Going through crystals of space group C2 that contain oxygen to match a minimum direct gap

Let's search 10 crystals of space group C2 that contain oxygen for one whose minimum direct gap comes to 4.920 eV, within 0.100 eV, calculating one candidate at a time with PBE in GPAW. Before any of these calculations, the crystal structures had been relaxed with PBEsol, which is another method. Each candidate comes with a known mean atomic mass:

| candidate | mean atomic mass (u) |
|---|---|
| MgHgAs2O7 | 44.25 |
| CO2 | 14.67 |
| Li2TaNbO6 | 38.37 |
| YScSi2O7 | 27.46 |
| Si3PbO8 | 34.95 |
| ScInSi2O7 | 29.81 |
| MgZnAs2O7 | 31.96 |
| Zr2HfO6 | 50.77 |
| MgCdAs2O7 | 36.23 |
| HfMoO5 | 50.63 |

We can lean on earlier results here. For crystals of space group C2 that contain oxygen, a higher mean atomic mass mostly comes with a smaller minimum direct gap. First up is MgZnAs2O7, at 2.846 eV. Below the target. Next is CO2, whose mean atomic mass is lower at 14.67 u, giving 7.579 eV. If the change between the last two results were linear, the target would sit at a mean atomic mass of about 24.38 u. Among those left, YScSi2O7 is closest at 27.46 u. It gives 4.868 eV. So the search is over, since this crystal is the one being looked for.